# Results of the transverse speed of sound search over crystals of space group C2/m

To find which of 11 crystals of space group C2/m reaches a transverse speed of sound of 3.61 km/s (within 0.09 km/s), I calculated candidates one after the other using SevenNet-0 in SevenNet. Earlier calculations already give the mean nearest-neighbour distance of every candidate, listed below.

| candidate | mean nearest-neighbour distance (Å) |
|---|---|
| ScInSi2O7 | 1.73 |
| Ba2SiN2Cl2 | 2.40 |
| W2MoSi6 | 2.61 |
| ZrHfSi4 | 2.57 |
| Mg3Zn2O5 | 2.13 |
| Al5NiCu4 | 2.44 |
| Ni4Pd | 2.47 |
| HfTi2TaO8 | 2.01 |
| Ta5MoC6 | 2.21 |
| CoW7 | 2.66 |
| YSc4InN6 | 2.25 |

To choose, I relied on what earlier results show for crystals of space group C2/m: where the mean nearest-neighbour distance is larger, the transverse speed of sound is mostly lower.

Ba2SiN2Cl2 came first and gave 1.71 km/s.

To bring the value up, I chose ScInSi2O7, with a smaller mean nearest-neighbour distance of 1.73 Å, and it gave 3.88 km/s.

Too high, so I picked HfTi2TaO8, whose mean nearest-neighbour distance of 2.01 Å is larger. Its result was 3.42 km/s.

The search has come to an end without a match. Going by the results so far and the rule that guided the search, the crystal we want should have a mean nearest-neighbour distance between 1.73 Å and 2.01 Å, but none of the untried candidates falls in that range. The closest I got was HfTi2TaO8, at 3.42 km/s.